One candidate at a time, HSE06 calculations in VASP 6.6.1 give the minimum direct gap of 10 crystals that contain tellurium, with the aim of reaching 1.78 eV within 0.04 eV. The crystal structures had been relaxed with PBEsol before these calculations.

Each candidate's mean atomic mass is known beforehand and is shown in the following table.

\begin{tabular}{lrr}
\hline
candidate & structure & mean atomic mass (u) \\
\hline
Mg5HgTe4Se2 & P3m1 & 82.5 \\
Zn4Te2SeS & P3m1 & 78.5 \\
Zn2Cd2TeSe3 & Pm & 90.0 \\
MgCd3Te2Se2 & P3m1 & 96.8 \\
B2Te5 & I4/m & 94.2 \\
InTlTe2 & I4/mcm & 143.6 \\
MgZnTe2 & P3m1 & 86.2 \\
KCuTe & P4/nmm & 76.7 \\
Pb3TeSe2 & P2\_1/m & 151.2 \\
In3AgP2Te2 & P-4m2 & 96.2 \\
\hline
\end{tabular}

Since earlier results for crystals that contain tellurium show that those with a higher mean atomic mass mostly have a smaller minimum direct gap, the mean atomic mass of each candidate offered a guide to where its minimum direct gap would lie.

The first result is that of B2Te5: 1.47 eV. This is below the target, and KCuTe is chosen next for its lower mean atomic mass of 76.7 u. It yields 1.81 eV. This matches the target of 1.78 eV, so the search stops with this crystal.